The task is to pick, from 15 crystals with the zinc-blende structure, one with a minimum direct gap of 2.61 eV, allowing 0.20 eV either way. The minimum direct gap of each candidate is calculated with r2SCAN in the unnamed plane-wave code, one at a time. The following table gives, for each candidate, the formation energy found in earlier calculations.

| candidate | formation energy (eV/atom) |
|---|---|
| SiSn | 0.15 |
| SiC | -0.36 |
| BN | -1.32 |
| TiGe | 0.34 |
| MgTe | -1.06 |
| GeC | 0.31 |
| MgO | -2.82 |
| ZnTe | -0.56 |
| CuI | -0.31 |
| SnC | 0.70 |
| RuSi | 0.26 |
| ZnS | -1.00 |
| AlSb | -0.27 |
| CdSe | -0.76 |
| AlAs | -0.64 |

To choose among the candidates, we relied on a trend seen in earlier results for crystals with the zinc-blende structure: a higher formation energy mostly goes with a smaller minimum direct gap.

The calculation for MgTe, the first candidate, gives 3.11 eV.

The result is above the target. Following the rule of thumb, we turn to a higher formation energy and try CdSe (-0.76 eV/atom), which gives 1.04 eV.

A straight line through the last two results puts the target at a formation energy of about -0.99 eV/atom. Of the candidates left, ZnS comes nearest, with -1.00 eV/atom, and it gives 2.70 eV.

So this is the crystal that was sought, and the search ends at this point.